Adjusting biaxial strain in the (010) plane to reach a chosen maximum zone-centre phonon frequency without LO shift in AlGa2As2P (Imm2)

The task was to determine at which biaxial strain in the (010) plane AlGa2As2P (Imm2) has a maximum zone-centre phonon frequency without LO shift of 433.0 cm⁻¹ to within 0.9 cm⁻¹. I answered it with PBEsol runs in VASP. The available settings are limited to -3, -2, -1 and 0 %, and I have no runs at any other value.

I started at -1 % and obtained 420.6 cm⁻¹. The value is below the target. To find the direction, I tried -2 %, which gave 426.6 cm⁻¹. From a straight line through the last two runs I expected the target near -3.1 %. The run at -3 %, the nearest setting, gave 432.4 cm⁻¹. The result lies within the tolerance of the target, so no further runs are needed.